For GaIn2Se2S (single layer), the strain along a shortest lattice vector under uniaxial stress that gives an electron affinity of 4.149 eV within 0.008 eV is determined with HSE06@PBE, using GPAW. The crystal structures had been relaxed beforehand with PBEsol. Only the settings -1.5, -0.75, 0, +0.75 and +1.5 % are available for runs.

A value of 4.163 eV results from the initial run at +1.5 %. The first run was made at one end of the available settings, and its value was too high. Only settings on one side remain, so 0 % was run next. It gave 4.085 eV. Since the target falls between the values at 0 % and +1.5 %, the next run is made at +0.75 %, between them. It gives 4.124 eV. 4.149 eV is bracketed by the results for +0.75 % and +1.5 %, two neighbouring settings, but neither result is within the tolerance, so no setting is found. The nearest result, 4.163 eV, was obtained for +1.5 %. Interpolation along a straight line between the two gives about +1.23 %.